# Crystals of the CdI2 type: selection of a candidate by density

Which of 8 crystals of the CdI2 type has a density of 9.3 g/cm³, to within 0.3 g/cm³? To answer this, candidates are calculated one after another with HSEsol in the unnamed plane-wave code. As a basis for the selection, the table lists the previously known mean atomic mass of each candidate.

```
candidate  mean atomic mass (u)
Mo2C                      67.97
Hf2N                     123.66
Hf2C                     123.00
Zr2N                      65.48
BaSi2                     64.50
V2C                       37.96
Ta2C                     124.64
Ti2N                      36.58
```

For crystals of the CdI2 type, earlier results indicate that the density is mostly higher where the mean atomic mass is higher. This trend is used to choose the next candidate. Ta2C is calculated first. Its density is 15.3 g/cm³. As the result exceeds the target, the next candidate should have a lower mean atomic mass. Zr2N, at 65.48 u, is chosen and yields 6.8 g/cm³. The value is below the target. A higher mean atomic mass is therefore sought, and Mo2C (67.97 u) is calculated next, giving 9.4 g/cm³. This crystal therefore meets the target of 9.3 g/cm³, and the search concludes after three runs.